### Finding the biaxial strain in the (001) plane that gives SiO2 (rutile) the strain normal to the plane I want

The question is at which biaxial strain in the (001) plane the strain normal to the plane of SiO2 (rutile) reaches -0.441 %, within 0.080 %, and MACE-MPA-0 calculations in MACE are used to find it. Runs are only possible at -1.5, -0.75, +0.75 and +1.5 %, so the answer has to come from one of those settings.

The search begins at -0.75 %, which gives 0.436 %. At this point the result is too high. We know that a crystal that is stretched in a plane usually gets thinner across it, so the search moves to +1.5 %, and that run gives -0.804 %. A linear estimate from the last two results points to roughly +0.84 %. Running at +0.75 %, the nearest setting to that, gives -0.413 %. This is close enough to the target of -0.441 %, and the search ends after three runs.